Among 11 crystals that contain silicon, one is to be found whose band gap equals 5.57 eV within a tolerance of 0.20 eV. The candidates are calculated one after another, with vdW-DF2 in SIESTA. Earlier calculations give the mean nearest-neighbour distance of the candidates, which is tabulated below.

\begin{tabular}{lr}
\hline
candidate & mean nearest-neighbour distance (Å) \\
\hline
Zr2HfTiSi4 (Pm) & 2.6208 \\
ScTaSi2O8 (I-4m2) & 1.7345 \\
ZnSiO3 (C2/m) & 1.7963 \\
Ti4ZnSiC2 (P-6m2) & 2.3226 \\
Mg2Si (antifluorite) & 2.7895 \\
TiSi3O8 (C2/m) & 1.8299 \\
SiO2 (P6\_222) & 1.6430 \\
In2Si2O7 (C2/m) & 1.7579 \\
SiGeO4 (C222\_1) & 1.6889 \\
HfIn2SiO7 (Cm) & 1.8733 \\
Si2GeO6 (C2) & 1.6730 \\
\hline
\end{tabular}

For crystals that contain silicon, earlier results indicate that the band gap is mostly smaller where the mean nearest-neighbour distance is larger. This trend is used in choosing the next candidate.

ZnSiO3 is calculated first. The result is 2.51 eV. As the result is too low, SiO2 is taken next, its mean nearest-neighbour distance of 1.6430 Å being smaller. The calculation gives 5.55 eV. The crystal sought has thus been found, after two runs.